### Finding the biaxial strain in the (001) plane that gives GaInO3 (C2/m) a prescribed band gap

The question to be answered is at which biaxial strain in the (001) plane the band gap of GaInO3 (C2/m) reaches 1.65 eV, within 0.03 eV. It is answered by calculations with PBE in CP2K 2026.2. The crystal structures had been relaxed with PBEsol before these calculations were made. It is assumed that runs are possible at -3, -1.5, 0, +1.5 and +3 % and at no other settings.

The first run, at +1.5 %, gives 1.43 eV. As the result lies too low and one run gives no direction, a second calculation is carried out at −1.5 %. It yields 1.78 eV. Drawing a straight line through the two most recent results places the target at about −0.4 %. The calculation is carried out at 0 %, the setting closest to this, giving 1.64 eV. This value is accepted, as it lies within the tolerance of the target.